# In search of the right pressure: the density of Zn6WO8 (Fm-3m)

My question here is simple: what pressure brings the density of Zn6WO8 (Fm-3m) to 7.487 g/cm³, give or take 0.020 g/cm³? To find out, I ran r2SCAN+rVV10 calculations in the unnamed code. The settings available to me were limited to 0, 2, 4, 6 and 8 GPa.

The first calculation, at 0 GPa, comes out at 7.279 g/cm³. So far the value was too low. It is well established that pressure raises the density, so the next setting to try was 4 GPa, and it gave 7.485 g/cm³. Since this is within the tolerance, there was no need for another run.